**Finding a crystal with a given maximum atomic spin moment among elemental crystals**

The question was which of 12 elemental crystals came to a maximum atomic spin moment of 4.82 μB, within 0.20 μB. Candidates were calculated one after the other with PBEsol in FLEUR MaX-R8.1. Earlier calculations had given the density of states near the Fermi level for every candidate. These values are listed below.

| candidate | DOS within 0.2 eV of the Fermi level (states/eV per atom) |
|---|---|
| Ni (bcc) | 1.74 |
| Co (P6_3/mmc) | 0.89 |
| Co (hcp) | 0.84 |
| Fe (fcc) | 1.61 |
| Co (fcc) | 1.13 |
| Fe (bcc) | 0.94 |
| Mn (bcc) | 1.98 |
| Dy (R-3m) | 14.14 |
| Pr (hcp) | 6.03 |
| Dy (hcp) | 14.35 |
| Tb (hcp) | 6.41 |
| Nd (hcp) | 5.82 |

For elemental crystals, earlier results showed density of states near the Fermi level and maximum atomic spin moment rising together: where the density of states near the Fermi level was higher, the maximum atomic spin moment was mostly larger as well. The candidates were chosen accordingly.

Run 1 was on Nd. The maximum atomic spin moment came to 3.58 μB. Below target, so the search went to Pr, whose density of states near the Fermi level of 6.03 states/eV per atom is higher. Result: 1.81 μB. Pr went the wrong way, against the rule of thumb. The density of states near the Fermi level evidently did not decide the result alone. Continued. To bring the value up toward the target, a higher density of states near the Fermi level was tried: Dy (R-3m), at 14.14 states/eV per atom, which gave 4.69 μB. Its result lay within the tolerance, so this was the crystal looked for. The search ended after three runs.